# Crystals that contain germanium and the search for a wanted formation energy

Which of 9 crystals that contain germanium has a formation energy of −0.4622 eV/atom, within 0.1000 eV/atom? We calculate the formation energy with PBEsol in Quantum ESPRESSO, one candidate at a time.

Previous calculations provide the volume per atom of all candidates, and the following table summarizes them.

| candidate | structure | volume per atom (Å³) |
|---|---|---|
| Ni3Pt3Si2Ge | I-4m2 | 14.2 |
| Ti3InGe | Pm-3m | 20.2 |
| ZrSi2GeO8 | Imm2 | 9.5 |
| MnGe | P2_13 | 12.8 |
| TiGeO4 | I4_1/a | 9.4 |
| RuGe | zinc blende | 19.9 |
| HfSi2Ge4SnO16 | C2/m | 9.7 |
| Mg2TiGeO6 | C2/m | 9.4 |
| VSiGe | I4mm | 13.4 |

For crystals that contain germanium, previous results indicate that volume per atom and formation energy mostly rise together, so that a larger volume per atom points to a higher formation energy. This serves as a guide in the search. We begin with Mg2TiGeO6, which gives −2.5310 eV/atom. Too low a value calls for a larger volume per atom. With 14.2 Å³, Ni3Pt3Si2Ge fits, and its calculation yields −0.4938 eV/atom. This crystal matches the target −0.4622 eV/atom and ends the search after two runs.